I look for the biaxial strain in the (001) plane at which the mean nearest-neighbour distance of Cu (fcc) comes to 2.511 Å, within 0.003 Å, using r2SCAN in the unnamed plane-wave code. Only the settings -2.25, -1.5, -0.75 and 0 % can be calculated here.

The run at -1.5 % comes first and gives 2.490 Å.

So far the result is too low, and stretching a crystal usually moves its atoms apart. I therefore tried -0.75 % next and got 2.509 Å. This falls within the tolerance, so I ended the search.